The aim of this search is to find which of 12 films that contain tin has an electron affinity of 3.7 eV, within 0.1 eV. The electron affinity is calculated with PBEsol in CP2K for one candidate at a time. Earlier calculations provide the band gap of each candidate, and the table below summarises them.

```
candidate,crystal structure,film,band gap (eV)
Ge5Sn(11-20),P3m1,"6.2 Å, H-capped",1.03
BaSrSn2S4(010),–,"12 Å, Sr at the surface",1.61
GeSnTeSe(11-20),R3m,8.4 Å,0.58
HfSnO4(100),Cmmm,10.2 Å,0.81
TiSnS4(110),Imma,10.2 Å,0.72
BaCaSn2S4(010),–,"12 Å, Ca at the surface",1.67
SiGeSn2(11-20),R3m,"6.4 Å, H-capped",1.15
SnSiO4(010),Cmmm,9.7 Å,1.24
Sn3S2O4(001),–,"8 Å, S at the surface",0.77
Ba2SnO4(001),–,"13 Å, Ba at the surface",2.30
Ge2Sn(10-11),P-3m1,"6.9 Å, H-capped",0.31
SnPbTeS(100),Pmmn,8.7 Å,0.39
```

Earlier results suggest a useful rule for films that contain tin: where the band gap is larger, the electron affinity is mostly smaller. The search followed this rule in choosing candidates.

1. The search begins with BaCaSn2S4(010), for which the calculation gives 2.8 eV.
2. As this is below the target, the next candidate is SiGeSn2(11-20), whose band gap of 1.15 eV is smaller. Its calculation yields 3.5 eV.
3. The last two results define a straight line that reaches the target at a band gap of about 1.00 eV. Of the candidates not yet calculated, Ge5Sn(11-20) (1.03 eV) is closest, and its result is 3.6 eV.

This crystal therefore meets the target of 3.7 eV, and no further candidates need to be examined.